Which pressure gives the wanted mean nearest-neighbour distance for YScInN3 (C2/m)

Target: a mean nearest-neighbour distance of 2.279 Å for YScInN3 (C2/m), within 0.002 Å. The setting to vary is the pressure. All runs use r2SCAN in VASP. The search is limited to 0, 4, 8, 12 and 16 GPa. Runs cannot be made at any other setting.

The opening run uses 0 GPa. It yields 2.293 Å. The value so far is too high. It is known that pressure usually brings the atoms closer together. The next setting is therefore 8 GPa. It gives 2.267 Å. The last two runs suggest, on a straight line, a setting of about 4.3 GPa. The nearest available one is 4 GPa. At 4 GPa, the value is 2.280 Å. The target is met. The search ends here, after three runs.